Worked exercise: searching crystals of three elements for a given formation energy

Calculations with LDA in CP2K, one candidate at a time, are used to find which of 11 crystals of three elements has a formation energy of -0.6215 eV/atom, within 0.0700 eV/atom. From earlier calculations we already know the volume per atom of every candidate. These values are collected in the following table.

```
candidate  structure  volume per atom (Å³)
ZrAl2O5         Cmcm                 10.82
Ge2Sb2Te5      P-3m1                 28.77
Sn3PbO4         I4mm                 17.24
Si3Ge4Sn3         Cm                 23.94
TiSn4S10        C2/m                 20.74
In4Sb3As       P-43m                 32.16
Sc4As3P        Pm-3m                 18.85
In5TlBi6       P-4m2                 28.90
AgSbI4          P3m1                 32.65
In2SbP          R-3m                 23.38
ZrTiS4         P-3m1                 19.09
```

Among crystals of three elements, a larger volume per atom mostly goes with a higher formation energy, according to earlier results. This helps us choose the next candidate.

The first candidate is In2SbP, and its formation energy comes out as -0.0230 eV/atom. This is too high, so we turn to a crystal with a smaller volume per atom: ZrTiS4, with 19.09 Å³. It gives -1.6262 eV/atom. Drawing a straight line through the last two points, we expect the target near a volume per atom of 21.78 Å³. The closest remaining candidate is TiSn4S10, at 20.74 Å³, which yields -0.6654 eV/atom. That matches the target of -0.6215 eV/atom, and the search is complete.